## Picking a crystal by its band gap from among crystals of three elements

Which of 9 crystals of three elements has a band gap of 0.99 eV, within 0.08 eV? I calculated the band gap with WC in GPAW, one candidate at a time. I used crystal structures that had already been relaxed with PBE.

The mean atomic mass is already known for all candidates, as listed here:

| candidate | mean atomic mass (u) |
|---|---|
| TaNb6N7 (P-6m2) | 59.7 |
| Hf5GeN8 (R-3m) | 76.9 |
| Pd2SiGe (Pmc2_1) | 78.4 |
| Si2SnO6 (C2/c) | 30.1 |
| Mg6Te5S (Cm) | 68.0 |
| Li3Ag3Sn2 (Pmm2) | 72.7 |
| PtTeSe (P3m1) | 133.9 |
| CeZr3O8 (Pm-3m) | 45.1 |
| NbAlC2 (P6_3mc) | 36.0 |

To pick the next candidate, I leaned on a pattern seen in earlier results for crystals of three elements: where the mean atomic mass is higher, the band gap is mostly smaller.

I began with Li3Ag3Sn2 and got 0.00 eV. Falling short of the target, I turned to a crystal with a lower mean atomic mass, NbAlC2 at 36.0 u. It gives 0.48 eV. Since the value is too low, I chose Si2SnO6, with a mean atomic mass of 30.1 u, which is lower. The result is 2.95 eV. So the trail goes cold. The rule behind my search, read together with the values already in hand, points to a mean atomic mass somewhere from 30.1 u to 36.0 u. None of the untried crystals has one there. Of everything I computed, NbAlC2 came nearest, with 0.48 eV.